For InP (wurtzite), the pressure is sought at which the lattice parameter a comes to 4.154 Å, with a tolerance of 0.002 Å. Each run uses PBEsol as implemented in SIESTA 5.4.2. The available runs are restricted to the settings 0, 0.5, 1 and 1.5 GPa.

The first run, at 0.5 GPa, gives 4.164 Å.

The last value was too high. Because pressure usually shortens the lattice parameters, the search continued at 1 GPa, where the value is 4.154 Å. With this result the target of 4.154 Å is met within the tolerance, and the search ends.